# Finding a crystal with a wanted ionisation energy among films that contain nitrogen

We searched 12 films that contain nitrogen for an ionisation energy of 3.79 eV within 0.09 eV, calculating one candidate at a time with LDA in CP2K. The geometries come from an earlier r2SCAN relaxation.

Each candidate's band gap, from earlier calculations:

| candidate | crystal structure | film | band gap (eV) |
|---|---|---|---|
| CdSiSbN(11-20) | P3m1 | 5.9 Å | 0.85 |
| AlN(110) | zinc blende | 18.6 Å | 2.75 |
| KCSN(010) | Pbcm | 6.6 Å | 4.23 |
| Al5GaN6(10-10) | P31m | 14.1 Å | 3.03 |
| Sc5GaN6(010) | C2/m | 14.1 Å | 0.46 |
| AlGa3P2N2(010) | Cm | 7.0 Å | 1.56 |
| GaB2N3(100) | Imm2 | 8.2 Å | 2.06 |
| MgCd2C3N6(010) | C2/m | 10.3 Å | 2.20 |
| Ga3AlN4(010) | Cm | 4.7 Å | 1.38 |
| YScInN3(110) | I4mm | 7.0 Å | 0.85 |
| YSc2InN4(100) | I4/mmm | 4.6 Å | 1.17 |
| AlB2N3(010) | Cc | 12.1 Å | 2.44 |

Among films that contain nitrogen, a larger band gap has mostly gone with a higher ionisation energy in earlier results. The choice follows this.

1. Starting with Ga3AlN4(010), the ionisation energy comes out as 5.79 eV.
2. Too high. Next is Sc5GaN6(010), with the smaller band gap of 0.46 eV, giving 3.80 eV.

That is within tolerance. This crystal is the one looked for, and the search ends.